Among 8 point defects in crystals that contain copper, we look for one whose substitution energy equals 1.1 eV within 0.1 eV. The unnamed code calculates the substitution energy at the PBEsol level for one candidate at a time.

The table below lists the change in volume per atom of each candidate from earlier calculations.

```
candidate  crystal structure                      defect  change in volume (%)
Ni7Cu                  Fm-3m  Zn-doped, cell of 32 atoms                  0.62
ThCu2Si2              I4/mmm  Sr-doped, cell of 25 atoms                  0.56
Cu2ZnSnS4              I-42m  Pt-doped, cell of 32 atoms                  0.16
Al3NiCuPt                R3m  Zn-doped, cell of 24 atoms                 -0.25
MgCu2SiS4             Pmn2_1  Sb-doped, cell of 32 atoms                  3.30
SrCu2O3                 Cmmm   F-doped, cell of 36 atoms                  0.59
Cu4SeO                 P-43m  Br-doped, cell of 24 atoms                  1.13
ZnCu2SiS4             Pmn2_1  Sb-doped, cell of 32 atoms                  3.29
```

Earlier results show a trend within point defects in crystals that contain copper. A larger change in volume per atom mostly comes with a higher substitution energy, which points to the next candidate.

The first candidate is Sb-doped MgCu2SiS4, with a substitution energy of 2.6 eV. The result exceeds the target. We move to a smaller change in volume per atom and take Zn-doped Ni7Cu (0.62 %), which yields -0.4 eV. The result falls short of the target. We move to a larger change in volume per atom and take Br-doped Cu4SeO (1.13 %), which yields 1.8 eV. The search ends without a match. The results so far and the search rule put the wanted crystal at a change in volume per atom between 0.62 % and 1.13 %, but no untried candidate falls in that range. The closest result belongs to Br-doped Cu4SeO, at 1.8 eV.